The aim is to find the strain along [001] under uniaxial stress at which Al3InSbP3 (Pmm2) has a volume per atom of 24.16 Å³, within 0.01 Å³. Each run is a MACE-MPA-0 calculation in MACE 0.3.16. Only -1, 0, +1 and +2 % are possible as settings for the runs.

The first run, at 0 %, gives 24.10 Å³. The current result is too low, and stretching a crystal usually gives it more volume. The search therefore continues with +1 %, which gives 24.16 Å³. This is within the tolerance, and the search ends after two runs.